Using PBEsol in VASP, we search 11 films with (111) faces for one with a surface energy of 1.78 J/m², allowing a deviation of 0.05 J/m². Candidates are calculated one at a time. The table below collects the mean nearest-neighbour distance of the candidates, taken from earlier calculations.

| candidate | crystal structure | film | mean nearest-neighbour distance (Å) |
|---|---|---|---|
| CoCu3(111) | Cu3Au type | 4.1 Å | 2.42 |
| Ir3Mo(111) | Cu3Au type | 11.1 Å | 2.65 |
| GdPd3(111) | Cu3Au type | 4.7 Å | 2.77 |
| FePd3(111) | Cu3Au type | 6.6 Å | 2.65 |
| Pt(111) | fcc | 20.5 Å | 2.76 |
| Ru2P(111) | antifluorite | 9.5 Å | 2.36 |
| Al2Pt(111) | antifluorite | 17.0 Å | 2.53 |
| CoSi2(111) | fluorite | 6.2 Å | 2.28 |
| K2S(111) | antifluorite | 12.7 Å | 3.17 |
| LiAl3(111) | Cu3Au type | 9.3 Å | 2.80 |
| Ag3Pt(111) | Cu3Au type | 4.6 Å | 2.76 |

Among films with (111) faces, earlier results suggest that the surface energy is mostly lower when the mean nearest-neighbour distance is larger. The search makes use of this trend. For LiAl3(111), the first candidate, the calculated surface energy is 0.89 J/m². The value falls short of the target, so we go to a smaller mean nearest-neighbour distance. For CoCu3(111) (mean nearest-neighbour distance 2.42 Å), the result is 1.79 J/m². That is close enough to 1.78 J/m², and the search among the crystals is complete.